Which share of Ga replaced by Al gives Ga2SbAs (R3m) a density of 4.46 g/cm³, within 0.07 g/cm³? This is found by calculation, with AM05 in SIESTA. The choice is restricted to 0, 12.5, 62.5, 75 and 100 %.

First run at 12.5 %: the result is 5.15 g/cm³. The value is above the target. With only one run the direction is unclear, so 62.5 % is tried next, giving 4.45 g/cm³. This lies close enough to the target of 4.46 g/cm³, and the search stops after two runs.